Lattice parameter c of FeNiPt (Cm) as a function of share of Ni replaced by Pd

We look for the share of Ni replaced by Pd that gives FeNiPt (Cm) a lattice parameter c of 6.914 Å, to within 0.020 Å. Each run is a PBE calculation in the unnamed code. For this search, the available settings are 0, 25, 50, 75 and 100 %. Values in between cannot be calculated.

The first run, at 75 %, gives 7.101 Å. That is too high. One run does not show which way to go. So a second run follows at 50 %. It gives 7.049 Å.

That step went the right way, but not far enough. So 0 %, further on, comes next. It gives 6.876 Å. One side of the target is at 0 %, the other at 50 %. The run at 25 %, between them, gives 6.962 Å. The search ends without a match. Settings 0 % and 25 % are neighbours, and 6.914 Å falls between their results. Both miss the tolerance. Of the two, 0 % comes closest at 6.876 Å. Linear interpolation puts the target near 11 %.